To find a crystal with a change in volume per atom of 18.5 %, within 0.2 %, among 11 point defects in crystals that contain oxygen, we calculate the change in volume per atom of the candidates one by one, with PBEsol in VASP.

The following table lists the distance to the site's neighbours for each candidate, taken from earlier calculations.

<table>
<tr><th>candidate</th><th>crystal structure</th><th>defect</th><th>mean distance to neighbours (Å)</th></tr>
<tr><td>ScNbPb2O6</td><td>Amm2</td><td>16.7% N</td><td>2.137</td></tr>
<tr><td>Mg6ZnO7</td><td>C2/m</td><td>Ga-doped, cell of 42 atoms</td><td>2.115</td></tr>
<tr><td>MgIn4CdO8</td><td>F-43m</td><td>12.5% F</td><td>2.377</td></tr>
<tr><td>Ba2ZrNbO6</td><td>P4/mmm</td><td>16.7% Cl</td><td>2.504</td></tr>
<tr><td>MgZnO2</td><td>P3m1</td><td>Ni-doped, cell of 36 atoms</td><td>1.965</td></tr>
<tr><td>ZrO2</td><td>P4_2/nmc</td><td>Ag-doped, cell of 24 atoms</td><td>2.071</td></tr>
<tr><td>ZnCoO3</td><td>R-3</td><td>Mg-doped, cell of 40 atoms</td><td>2.012</td></tr>
<tr><td>SrLiFeO3</td><td>P2/m</td><td>16.7% F</td><td>1.992</td></tr>
<tr><td>MgAlInO4</td><td>R3m</td><td>Hg-doped, cell of 28 atoms</td><td>2.156</td></tr>
<tr><td>Y2Sc4O9</td><td>R3</td><td>11.1% N</td><td>2.353</td></tr>
<tr><td>Mg2Zn3O5</td><td>Imm2</td><td>Fe-doped, cell of 30 atoms</td><td>1.957</td></tr>
</table>

We are guided by earlier results for point defects in crystals that contain oxygen, in which those with a larger distance to the site's neighbours mostly show a larger change in volume per atom.

The first candidate is Ag-doped ZrO2, and its change in volume per atom comes out as 1.4 %. Since the value is too low, we pick a candidate with a larger distance to the site's neighbours. That is Ba2ZrNbO6 with 16.7% Cl, at 2.504 Å, which yields 18.4 %. The search is complete after two runs, since this crystal meets the requirement.